### Share of Mg replaced by Cd needed for a given density in MgO (rock salt)

At which share of Mg replaced by Cd does MgO (rock salt) reach a density of 3.488 g/cm³, within 0.200 g/cm³? Runs with PBE+D3 in CP2K answer this. The grid of settings is fixed at 0, 25, 50, 75 and 100 %, so every run has to use one of these.

The first calculation, at 25 %, returns 4.726 g/cm³.

Result too high, direction unknown. At 50 %: 5.849 g/cm³.

The result moved away from the target, so 0 %, on the other side, is next: 3.498 g/cm³.

This result is close enough to 3.488 g/cm³, and the search ends.

The table gives all runs described here, in chronological order.

```
share replaced (%),density (g/cm³)
25,4.726
50,5.849
0,3.498
```